Target: a mean nearest-neighbour distance of 2.683 Å for LiAl (Fd-3m), within 0.007 Å. To get there, the pressure is changed and each run is calculated in GPAW with MS2. Calculations are limited to 0, 4, 8 and 12 GPa.

Starting at 0 GPa, the calculation gives 2.739 Å.

Pressure usually brings the atoms closer together. With the value too high, that points to 4 GPa as the next setting. Result: 2.680 Å. This meets the target of 2.683 Å. Search ends.